# Search over strain along [100] under uniaxial stress for a chosen mean nearest-neighbour distance of TiGeO4 (P2_1/c)

The aim was to find the strain along [100] under uniaxial stress at which the mean nearest-neighbour distance of TiGeO4 (P2_1/c) reached 1.896 Å, within 0.001 Å. This was determined by calculations with rigid-ion Morse in LAMMPS. The runs were restricted to the following settings: -4.5, -3, -1.5 and 0 %.

At 0 %, the starting point, the result was 1.906 Å.

It was known that stretching a crystal usually moves its atoms apart. As the value was too high, -1.5 % was chosen next, and it gave 1.896 Å.

This met the tolerance, and the search stopped after two runs.